Target: a basal-plane Drude plasma energy of 6.06 eV for Al3Pt2 (P-3m1), within 0.01 eV. The pressure is varied in r2SCAN runs with the unnamed plane-wave code. The only available settings are 0, 5, 10 and 20 GPa.

At 5 GPa, the first run gives 6.15 eV.

The result is too high. To find the direction, a second run is made at 0 GPa, which gives 6.06 eV. The target, 6.06 eV, is reached within tolerance, so the search ends here after two runs.